Here we search for the share of Cd replaced by Zn at which the bulk modulus of CdO (rock salt) equals 155.1 GPa to within 2.0 GPa, using PBE in SIESTA. The settings we can compute are limited to 0, 25, 50, 75 and 100 %.

We start at 100 %, which gives 202.7 GPa. A first run at the outermost setting gave a value that was too high. The only way to go from there is toward the other end, so we tried 75 % next and got 160.4 GPa.

We are getting closer but have not reached the target yet, so we continue to 25 %, which gives 150.0 GPa. Following a straight line through the last two runs, the target falls at about 50 %. So the next run is at 50 %, the nearest available setting, giving 156.1 GPa. That is inside the tolerance for a target of 155.1 GPa, so we stop after four runs.